At which biaxial strain in the (0001) plane does the strain normal to the plane of NaNbSe2 (P6_3/mmc) come to 1.76 %, within 0.20 %? Calculations with PBEsol in VASP 6.6.1 answer the question. Runs exist only at the following settings: -2.4, -1.2, +1.2 and +2.4 %.

A first run at −1.2 % returns 0.83 %. The current value is too low, and a crystal that is stretched in a plane usually gets thinner across it. The search therefore continues with −2.4 %, where it finds 1.68 %. The target, 1.76 %, is reached within the tolerance, and the search stops.